The electron affinity of SnSe (single layer) is to be brought to 3.507 eV, within 0.010 eV. The required biaxial strain in its plane is found by runs with WC, done in PySCF. Relaxation of the structures was done beforehand, with PBEsol. Available settings: -2, -1, 0, +1 and +2 %. No other settings can be run.

The search is started at +1 %. The result is 3.636 eV. This result is too high. To find the direction, a second run is needed. At 0 %, it gives 3.578 eV. The target is placed at about -1.2 % by a straight line through the last two runs. The run at -1 %, the nearest setting, gives 3.511 eV. This lies within the tolerance of the target. The search is finished after three runs.